For NaLi5P2 (P3m1), the biaxial strain in the (0001) plane that gives a volume per atom of 15.413 Å³ within 0.050 Å³ is determined with PET-OMAD-S, using UPET. No settings other than -2, -1, 0, +1 and +2 % can be used for runs.

The first run, at 0 %, gives 15.855 Å³. Because stretching a crystal usually gives it more volume, and the value so far is too high, the search was moved to -1 %. A value of 15.642 Å³ was found.

A straight line through the last two runs reaches the target at about -2.1 %. The nearest available setting, -2 %, gives 15.421 Å³. This lies within the tolerance of the target, and the search is stopped here.